Search over pressure for a chosen lattice parameter a in TiPbSO2 (Amm2)

The question is which pressure gives TiPbSO2 (Amm2) a lattice parameter a of 4.725 Å, within 0.010 Å. It is answered by calculations with PBE, carried out in VASP. Calculations are available only at the following settings: 0, 4, 8 and 12 GPa.

A first calculation at 0 GPa gives 4.939 Å. The next run uses 8 GPa and gives 4.781 Å. This choice follows from the value so far being too high, since pressure usually shortens the lattice parameters. On a straight line through the two latest runs, the target falls at about 10.8 GPa. At 12 GPa, the nearest setting, the value is 4.722 Å. This value is acceptable, being within the tolerance, and the search concludes with three runs in all.